## Biaxial strain in the (001) plane needed for a target strain normal to the plane in LaAlSi (I4_1md)

At which biaxial strain in the (001) plane does the strain normal to the plane of LaAlSi (I4_1md) reach 2.5 %, within 0.2 %? Calculations with SevenNet-0 in SevenNet 0.13.0 answer this. Values are available at -2.4, -1.2, +1.2 and +2.4 %. Other settings have no entries.

At -1.2 %, the first run gives 1.2 %. Because a crystal that is stretched in a plane usually gets thinner across it, a value that is too low calls for a move to -2.4 %. The run with -2.4 % gives 2.5 %. This is within the tolerance. The search ends here.